## Searching crystals of space group C2/m that contain molybdenum for a chosen bulk modulus

We have 14 crystals of space group C2/m that contain molybdenum and want one whose bulk modulus is 288 GPa, give or take 9 GPa. The bulk modulus is calculated with UPET at the PET-OMat-S level, one crystal at a time.

Earlier calculations give the formation energy for every candidate, as shown here.

| candidate | formation energy (eV/atom) |
|---|---|
| Ni4ReMo | −0.06 |
| Ni2Mo3 | 0.00 |
| In2WMoAs2 | 0.28 |
| TiAl6Mo | −0.36 |
| Ag3Mo5 | 0.51 |
| CrMo3N2 | −0.27 |
| WMo3N4 | −0.43 |
| TiNbMo2 | −0.06 |
| WMo6 | 0.00 |
| Hf2WMoN4 | −0.85 |
| W2MoSi4Ge2 | −0.23 |
| AgMo7 | 0.25 |
| W6Mo | 0.00 |
| W5Mo3N8 | −0.35 |

For crystals of space group C2/m that contain molybdenum, earlier results suggest that the bulk modulus is mostly lower where the formation energy is higher. This is our guide in choosing the next candidate.

The search starts with Ni2Mo3, for which we obtain 231 GPa.

We are below the target, so we go to W2MoSi4Ge2, whose formation energy is lower at −0.23 eV/atom. This gives 194 GPa.

This time the rule of thumb fails: W2MoSi4Ge2 is further from the target than before. So formation energy is not all that counts, and we keep going. Since the value is too low, we look for a lower formation energy. Hf2WMoN4 has −0.85 eV/atom, and its result is 291 GPa.

We have found it: Hf2WMoN4 gives 291 GPa after three runs.